Tuning the mean nearest-neighbour distance of AlIn3N4 (Pc) by biaxial strain in the (001) plane

The question is which biaxial strain in the (001) plane brings the mean nearest-neighbour distance of AlIn3N4 (Pc) to 2.028 Å, within 0.001 Å. Each run uses MACE-MPA-0 in MACE. Only the settings -1, 0, +1 and +2 % are available for runs.

The search starts at +1 % and gets 2.046 Å.
The current value is too high. As stretching a crystal usually moves its atoms apart, the search steps to −1 % and obtains 2.028 Å.
The result lies within tolerance, and the search is complete after two runs.